Using PET-OMat-S+D3(BJ) in UPET, the shear modulus is calculated candidate by candidate until one of the 14 crystals that contain silicon comes within 4 GPa of 28 GPa.

Earlier calculations give the mean nearest-neighbour distance for every candidate, as listed here.

| candidate | structure | mean nearest-neighbour distance (Å) |
|---|---|---|
| CdCu2SiTe4 | Aem2 | 2.5756 |
| SiSnC2 | P3m1 | 1.9726 |
| SiSnSe2S2 | Pm | 2.4390 |
| Mg2ZnSi3N6 | Cm | 1.7819 |
| SiGe5P6 | Cm | 2.3372 |
| CuSi2P3 | Imm2 | 2.2245 |
| Si3Sn3N8 | C2 | 1.8005 |
| Si2GeSn3C4 | P1 | 2.0395 |
| SiTeS | Ima2 | 2.2787 |
| Mg2SiSnN4 | I-4 | 1.8843 |
| Hf3Si3N8 | P-6 | 1.8280 |
| TiSi8SnC10 | R3m | 1.8981 |
| Hf3Si3As8 | C2 | 2.4663 |
| SiGeP2 | Cm | 2.2989 |

Earlier results for crystals that contain silicon show that those with a larger mean nearest-neighbour distance mostly have a lower shear modulus. This guides the choice of candidates. The search begins with CdCu2SiTe4, which gives 20 GPa. Too low. The search turns to Hf3Si3As8, whose mean nearest-neighbour distance of 2.4663 Å is smaller, and finds 30 GPa. The search ends here, since this crystal meets the target of 28 GPa.